We have 9 crystals that contain sulfur and want one with a longitudinal speed of sound of 5.342 km/s, allowing 0.100 km/s. Calculations with MACE-MPA-0 in MACE 0.3.16 are made for one candidate at a time.

For each candidate, the table lists the mean nearest-neighbour distance from earlier calculations.

```
candidate          mean nearest-neighbour distance (Å)
FeNiS4 (P2/m)                                   2.2192
HfS (WC type)                                   2.6072
Mg5ZnS6 (Cmmm)                                  2.5909
Ca4Se3SO12 (Pm)                                 1.8256
SnPb5Se2S4 (Cmmm)                               2.9929
Zr2Sn2SeS7 (Cm)                                 2.5914
Sn2SO3 (R-3m)                                   2.2088
HfSO (P2_13)                                    2.2443
Cd8TeSe3S4 (P3m1)                               2.6285
```

We let earlier results for crystals that contain sulfur guide the choice. In those, a larger mean nearest-neighbour distance mostly came with a lower longitudinal speed of sound.

The first candidate is Sn2SO3, and its longitudinal speed of sound comes out as 4.609 km/s.

The value lies below the target. Moving to a smaller mean nearest-neighbour distance, we calculate Ca4Se3SO12, whose mean nearest-neighbour distance is 1.8256 Å, and get 5.428 km/s.

That is close enough to the target of 5.342 km/s, so this crystal is our answer.